At what biaxial strain in the (0001) plane does the minimum direct gap of Ga4Te3S (P3m1) reach 0.504 eV, within 0.006 eV? Calculations with PBE+D3(BJ) in GPAW were used to find out. Bear in mind that we can only look at -3, -2, -1 and 0 %, since those are the settings for which runs can be done here.

At 0 %, the starting point, the result is 0.489 eV.

The first run sat at one end of the available settings and its value came out too low. That leaves only the settings on one side, so the next run uses -1 %, which gives 0.504 eV.

That meets the target within the tolerance, which ends the search after two runs.